The search covers 11 crystals of space group P1, of which one with an effective electron mass of 1.184 mₑ, to within 0.040 mₑ, is required. Each candidate is calculated individually with r2SCAN in VASP 6.6.1. The band gap of each candidate is known from earlier calculations and is listed below.

```
candidate,band gap (eV)
Al4Ga2Sb3AsP2,1.231
Ba4SnPb3S8,1.698
Al4Cu4Te3SeS4,1.589
Al4Cu4TeSe3S4,1.735
TiSiSnO6,4.006
Al5Ga3In4As6P6,1.086
TeH2O3,3.998
Al2In4SbAs3P2,0.757
Ta2SbAsO8,2.775
Cd4SiGe3As4P4,0.865
ZnCd5W2N8,1.625
```

For crystals of space group P1, earlier results suggest that a larger band gap usually accompanies a larger effective electron mass, and the candidates are chosen with this in mind. The first calculation, for Al4Cu4Te3SeS4, gives an effective electron mass of 0.217 mₑ. To raise the result, the search moves to a larger band gap, selecting TeH2O3 (3.998 eV). The value obtained is 0.859 mₑ. This result is too low, so a crystal with a larger band gap is taken next: TiSiSnO6, with a band gap of 4.006 eV. It gives 1.203 mₑ. This identifies the crystal sought, and the search concludes after three runs.